# Which biaxial strain in the (0001) plane gives SiSnC2 (P3m1) the density I want

At which biaxial strain in the (0001) plane does the density of SiSnC2 (P3m1) reach 5.65 g/cm³, within 0.01 g/cm³? I answered this with PBEsol calculations in VASP. The only settings available for runs are -2.25, -1.5, -0.75 and 0 %.

The first run, at 0 %, gives 5.44 g/cm³. The result so far is too low. Since stretching a crystal usually lowers its density, I moved to -1.5 %, which gives 5.58 g/cm³. The linear estimate from the last two points is about -2.25 %. I ran the closest available setting, -2.25 %, and got 5.65 g/cm³. This meets the target of 5.65 g/cm³ within the tolerance, and I stopped after three runs.